This entry tracks a search for the biaxial strain in the (11-20) plane that brings the electronic permittivity of TeO3 (R-3c) to 4.409, within 0.008, using r2SCAN calculations in the unnamed plane-wave code. Calculations are available only at the following settings: -4.5, -3, -1.5 and 0 %.

The first run, at 0 %, gives 4.544.

The first run sat at one end of the available settings and its value came out too high. That leaves only the settings on one side, so the next run uses -3 %, which gives 4.409. That meets the target within the tolerance, which ends the search after two runs.